### Search for the pressure that gives GePb8C7 (P3m1) the wanted lattice parameter a

Calculations with rev-vdW-DF2 (Quantum ESPRESSO) were used to establish which pressure brings the lattice parameter a of GePb8C7 (P3m1) to 3.7624 Å, with a tolerance of 0.0040 Å. At 0, 2, 4 and 6 GPa, and at no other setting, runs could be performed.

The first run, at 2 GPa, gives 3.7519 Å. The value obtained so far is too low. Since pressure usually shortens the lattice parameters, the next run uses 0 GPa, which gives 3.7613 Å. That is close enough to 3.7624 Å, and the search concludes after two runs.